# Finding the biaxial strain in its plane that gives PtSnS4 (single layer) a set film height

The task: find the biaxial strain in its plane that gives PtSnS4 (single layer) a film height of 2.826 Å, within 0.005 Å. We calculate with PET-OMat-S+D3(BJ) in UPET. Our data set gives results at -1, 0, +1 and +2 % only.

The first run, at −1 %, gives 2.856 Å.

The first run used a setting at one end of the range and gave a value that is too high. Only settings on one side remain. The next run therefore uses +1 %, which gives 2.791 Å.

Fit a straight line to the last two points. It predicts the target at about −0.1 %. At 0 %, the nearest setting, we obtain 2.824 Å.

This meets the target of 2.826 Å. The search ends.